## Tuning the strain normal to the plane of AlGe2SbTe5 (P3m1) by biaxial strain in the (0001) plane

This study addressed the biaxial strain in the (0001) plane required for a strain normal to the plane of −1.06 % in AlGe2SbTe5 (P3m1), within 0.20 %. The strain normal to the plane was calculated with LDA using CP2K. Only the settings -2, -1, +1 and +2 % were available for the calculations.

The first run, at +2 %, gave −2.04 %. Because a crystal that is stretched in a plane usually gets thinner across it and the last result was too low, the search proceeded to −1 %. This run gave 0.99 %.

Drawing a straight line through the last two points gave an estimate of about +1.0 %. The nearest available setting was +1 %, which gave −1.01 %. This met the target of −1.06 % within the tolerance, completing the search after three runs.